# Finding a crystal with a target ionisation energy among films that contain cadmium

The aim was to find, among 9 films that contain cadmium, a crystal whose ionisation energy is 5.716 eV to within 0.090 eV. Each candidate was calculated separately using PBEsol in the unnamed plane-wave code. From earlier calculations, the band gap is already available for all candidates:

```
candidate          crystal structure    film  band gap (eV)
NaCdSb(010)                     Pnma   9.4 Å            0.3
Zn4CdTeSe4(11-20)                R3m   4.1 Å            2.3
CdHg2Se2S(100)                Cmc2_1  12.8 Å            0.8
MgZnCd2S4(11-20)                P3m1  10.0 Å            2.1
CdTiO3(10-11)                    R-3   4.3 Å            2.4
Ba2CdAs2(100)                 Cmc2_1   6.8 Å            0.7
MgZnCdO3(010)                     Cm  10.0 Å            1.3
Cd2TeSe(11-20)                  P3m1  11.1 Å            1.3
CdS(10-10)                  wurtzite  14.3 Å            1.3
```

As a guide, earlier results for films that contain cadmium suggest that a larger band gap usually goes with a higher ionisation energy, and candidates are chosen on that basis.

Starting with MgZnCd2S4(11-20), the result is 6.029 eV. Since the result is above the target, I chose a crystal with a smaller band gap, namely MgZnCdO3(010) (1.3 eV), which gave 5.713 eV. That matches the target of 5.716 eV, so this crystal is the one looked for.